Calculations with MACE-MPA-0 in MACE 0.3.16 determine the strain along [1-100] under uniaxial stress at which AlAg (R-3m) has a mean nearest-neighbour distance of 2.800 Å, to within 0.002 Å. Runs are available only at -3, -2, -1 and 0 %.

At 0 % the result is 2.810 Å. The last result was too high. Given that stretching a crystal usually moves its atoms apart, −2 % is chosen next. It yields 2.789 Å.

From a straight line through the two latest results, the target is expected near −1.0 %. At −1 %, the nearest setting available, the result is 2.799 Å. This meets the target of 2.800 Å within tolerance, so no further runs are needed.